## Band gap of BaSnO3 (R-3) as a function of pressure

The aim is to find the pressure at which the band gap of BaSnO3 (R-3) reaches 3.85 eV, within 0.01 eV. This is determined from rSCAN calculations in VASP 6.6.1. Before the present calculations, each structure was relaxed with HSE06. Results can be obtained for 0, 5, 10, 15 and 20 GPa, and for no setting in between or beyond.

Starting at 0 GPa, the result is 3.48 eV. Starting from an extreme setting gave a value that is too low. That leaves settings on one side only, and the next run, with 10 GPa, gives 3.81 eV. Moving further in the same direction to 15 GPa gives 3.88 eV. Between 10 GPa and 15 GPa no further setting is available, and the target of 3.85 eV falls between their results. Neither is close enough. 15 GPa comes nearest with 3.88 eV. A linear estimate puts the target at roughly 12.9 GPa.